**Thickness of a film with (110) faces and the mean nearest-neighbour distance of TaC (zinc blende)**

For TaC (zinc blende), we look for the thickness of a film with (110) faces at which the mean nearest-neighbour distance equals 2.035 Å within a tolerance of 0.001 Å. The answer is found by running LDA calculations in VASP 6.6.1 at several settings. Calculations in this data set can be run only at 6.7, 8.4, 10.1 and 11.8 Å, and no intermediate settings are available.

The first run, at 8.4 Å, gives 2.022 Å.

Being too low, this first value calls for a second run to find the direction. At 11.8 Å the result is 2.035 Å.

That result lies close enough to the target of 2.035 Å, and no further runs were needed.